### Elastic constant C44 across crystals that contain indium: looking for a match

Target: an elastic constant C44 of 28 GPa, within 1 GPa, among 10 crystals that contain indium. Calculations are SevenNet-l3i5 in SevenNet 0.13.0, one candidate per run.

From earlier calculations I already have the volume per atom of each candidate:

| candidate | structure | volume per atom (Å³) |
|---|---|---|
| In6SbAs2P3 | P-4m2 | 29.131 |
| LiInO | P4/mmm | 13.456 |
| Ga4InAs5 | I-4m2 | 24.931 |
| AlGaIn2Se6 | R3 | 24.215 |
| LiInS2 | I4_1/amd | 19.358 |
| ScAl2InO6 | P-3m1 | 10.914 |
| GaInSbAs | P3m1 | 29.666 |
| Zn4AlInO7 | P6_3/mmc | 12.021 |
| In3AgAs2Se2 | P-4m2 | 29.340 |
| GaInN2 | P3m1 | 13.880 |

Earlier results for crystals that contain indium show that those with a larger volume per atom mostly have a lower elastic constant C44. I use this to choose the next candidate. The first candidate is ScAl2InO6, and its elastic constant C44 comes out as 118 GPa. The result is above the target, so I picked GaInSbAs, with a larger volume per atom of 29.666 Å³. Result: 18 GPa. A straight line through the last two results puts the target at a volume per atom of about 27.791 Å³. Among those left, In6SbAs2P3 comes nearest (29.131 Å³), and it gives 29 GPa. That matches 28 GPa within tolerance, so I have my crystal.